## Tuning the longitudinal speed of sound of HfNiSn (half-Heusler) by share of Sn replaced by Ge

The question is at which share of Sn replaced by Ge the longitudinal speed of sound of HfNiSn (half-Heusler) comes to 4.89 km/s to within 0.01 km/s. It is answered by calculations with PBEsol in VASP 6.6.1. Calculations can be carried out at the following settings only: 0, 25, 50, 75 and 100 %.

First setting: 50 %. Result: 4.97 km/s.

With the result above the target and only one point available, a probe at 0 % follows and yields 4.85 km/s.

The last two runs, joined by a straight line, place the target at about 17 %. At 25 %, the nearest setting available, the result is 4.91 km/s.

The search ends without a match. Settings 0 % and 25 % are adjacent, and their results bracket the target of 4.89 km/s, yet both fall outside the tolerance. The closest is 25 %, giving 4.91 km/s. Linear interpolation between them places the target at about 17 %.